At which biaxial strain in the (001) plane does the minimum direct gap of Zr3HfO8 (P-4m2) reach 3.861 eV, within 0.030 eV? Calculations with PBE in Quantum ESPRESSO 7.5 answer this. Before these calculations, the structures had been relaxed with PBEsol. Only 0, +0.75, +1.5 and +2.25 % are possible as settings for the runs.

At 0 %, the first value is 4.183 eV. The result of the first run, taken at an end of the available settings, is too high. This leaves the settings on one side only. With +0.75 %, the calculation gives 4.114 eV. That step went the right way, though not far enough. A run at +2.25 %, further in the same direction, gives 3.786 eV. The target is enclosed by the runs at +0.75 % and +2.25 %. The next run, at +1.5 %, lies between them and gives 3.948 eV. Both +1.5 % and +2.25 % fall outside the tolerance, although the target of 3.861 eV lies between their results. They are neighbours, so no setting remains between them. The nearest result is that of +2.25 %, 3.786 eV. A straight line through the two results meets the target near +1.90 %.